Calculations with WC, performed in FLEUR, are used to determine the pressure at which RbPbBr3 (cubic perovskite) attains a band gap of 1.3 eV, to within 0.1 eV. The structures used here are those obtained from a previous relaxation with PBE. The set of settings at which calculations were possible is limited to 0, 2, 4 and 6 GPa.

A first run is made at 0 GPa, giving 1.7 eV. A value that is too high at an extreme setting leaves only one direction open. Accordingly, 4 GPa was examined next, and it gave 1.0 eV. A straight line through the last two results reaches the target at about 2.3 GPa. The nearest available setting is 2 GPa, which gives 1.3 eV. This lies within the tolerance around the target of 1.3 eV, and the search ends after three runs.